Here we search for the biaxial strain in the (110) plane that gives Ti2Ta2NbCo5 (P4/mmm) a strain normal to the plane of 2.4 %, to within 0.4 %. The calculations are done with PBEsol, using VASP. To answer this, we work with a short list of settings: -3, -1.5, +1.5 and +3 %. No other settings can be used for the runs.

Our first calculation is at -3 %, and the result is 4.4 %. Let us use what we know from physics. The current value is too high, and a crystal that is stretched in a plane usually gets thinner across it. That points us toward -1.5 %, and the calculation gives 2.2 %. That result lies within the tolerance, and we can stop here. The search took two runs.